This search goes through 10 crystals of four elements to find one with a band gap of 0.9 eV within 0.1 eV. The calculations use LDA in SIESTA 5.4.2, one crystal at a time. Before these calculations, all structures were relaxed with PBEsol. The following table lists the candidates together with their known mean atomic mass.

```
candidate           mean atomic mass (u)
Mn5Co3NiPt (P4mm)                  70.53
BaHfFeO4 (I4mm)                    62.24
AlGa3AsP3 (R3m)                    50.50
HfNbPb2O6 (P4/mmm)                 78.18
Al3GaAs3P (R3m)                    50.80
AlGaIn2O6 (P-6m2)                  42.23
BePbSeS (Pmm2)                     81.81
Sc2GaIn2N5 (R3m)                   45.93
CoNi2IrSi8 (R-3m)                  49.43
Ba2LiScO4 (P4/mmm)                 48.82
```

Among crystals of four elements, a higher mean atomic mass has mostly gone together with a smaller band gap in earlier results. The search uses this as a guide.

Starting with CoNi2IrSi8, we obtain a band gap of 0.0 eV.

Since the value is too low, the next candidate is AlGaIn2O6, with a lower mean atomic mass of 42.23 u. Its result is 1.7 eV.

A straight line through the last two results places the target at a mean atomic mass of about 45.62 u. The closest remaining candidate is Sc2GaIn2N5 (45.93 u), which gives 0.9 eV.

This is the crystal that was looked for, so the search ends here.